The task is to find one of 11 crystals of space group P-1 that contain oxygen whose formation energy is -2.3331 eV/atom, within 0.0500 eV/atom. The formation energy is obtained from calculations with PBE in CP2K, made for a single candidate at a time. For each of the candidates, the volume per atom has been determined in previous calculations. The values are as follows.

```
candidate    volume per atom (Å³)
Ba3Sn2B6O16                13.079
ZrTi2NbO8                  11.703
ZrHfTi2O8                  11.741
Zr7P4O8                    16.269
Rb4SnO4                    23.934
Zr7N4O8                    12.499
LuGaAg2O4                  14.337
ZrTi2GeO8                  11.118
ZrTi2SiO8                  10.589
Zr7As4O8                   16.949
LaYH2O4                    12.481
```

Earlier results for crystals of space group P-1 that contain oxygen show that those with a larger volume per atom mostly have a higher formation energy as well, and this guides the choice among the candidates. We begin with ZrTi2NbO8, for which the calculation gives -2.9601 eV/atom. The value is below the target, and the next candidate is therefore Zr7P4O8, whose volume per atom of 16.269 Å³ is larger. Its result is -2.3476 eV/atom. With this value inside the tolerance, the crystal in question has been found.